Finding a target maximum zone-centre phonon frequency without LO shift within crystals that contain arsenic

Which of 14 crystals that contain arsenic has a maximum zone-centre phonon frequency without LO shift of 356.1 cm⁻¹, within 8.0 cm⁻¹? The maximum zone-centre phonon frequency without LO shift is calculated for one candidate at a time with PET-MAD-S 1.6 in UPET 0.3.1.

As a starting point, the table below gives the bulk modulus of each candidate, taken from earlier calculations.

| candidate | structure | bulk modulus (GPa) |
|---|---|---|
| InB3As4 | P-43m | 101.2 |
| Al2In3Sb3As2 | Imm2 | 51.9 |
| Al5Ga2As5P2 | R3m | 70.4 |
| Al3SbAs2 | P3m1 | 60.9 |
| GaIn4Sb2As3 | R3m | 50.1 |
| Ga4InSb4As | R3m | 48.8 |
| Al3In2As2P3 | R3m | 68.1 |
| Ga7As3P4 | R3 | 70.6 |
| Al2In3As2P3 | R3m | 66.0 |
| AlIn3Sb3As | R3m | 47.9 |
| Mg6As3P | R-3m | 55.2 |
| Al5InSb4As2 | P3m1 | 53.7 |
| Al2GaSbAs2 | P3m1 | 59.8 |
| CuAsS2 | Pnma | 33.9 |

The choice of the next candidate follows a tendency seen in earlier results for crystals that contain arsenic, where a higher bulk modulus mostly goes with a higher maximum zone-centre phonon frequency without LO shift. A first calculation for InB3As4 yields 607.0 cm⁻¹. Because this is too high, the search moves to Al2GaSbAs2, a crystal with a lower bulk modulus of 59.8 GPa. Its result is 368.4 cm⁻¹. A straight line through the last two results puts the target at a bulk modulus of about 57.7 GPa. Of the crystals left, Mg6As3P comes nearest, with 55.2 GPa, and gives 374.1 cm⁻¹. The result for Mg6As3P moved away from the target, against the rule of thumb, so the bulk modulus is not all that counts. The search continues. With the result above the target, we continue with Al2In3Sb3As2, whose bulk modulus is lower at 51.9 GPa. It gives 333.2 cm⁻¹. The result lies below the target. Moving to a higher bulk modulus, we calculate Al5InSb4As2 (bulk modulus 53.7 GPa) and find 359.1 cm⁻¹. No further crystals need to be examined, since this one meets the target within the tolerance.